Determination of the biaxial strain in the (0001) plane that gives Ba2LaTaO6 (R-3) a prescribed maximum zone-centre phonon frequency without LO shift

The question considered here is at which biaxial strain in the (0001) plane the maximum zone-centre phonon frequency without LO shift of Ba2LaTaO6 (R-3) reaches 802.51 cm⁻¹, to within 2.00 cm⁻¹. It is answered by calculations with r2SCAN+D3(BJ)-ATM in the unnamed code. Only the settings -3, -2, -1 and 0 % are accessible to calculation.

Starting at 0 %, one obtains 790.44 cm⁻¹. The first run used a setting at one end of the available range, and its result was too low. Only settings on one side therefore remain, and the next run uses -1 %, which gives 802.22 cm⁻¹. It agrees with the target of 802.51 cm⁻¹ within the tolerance, which concludes the search.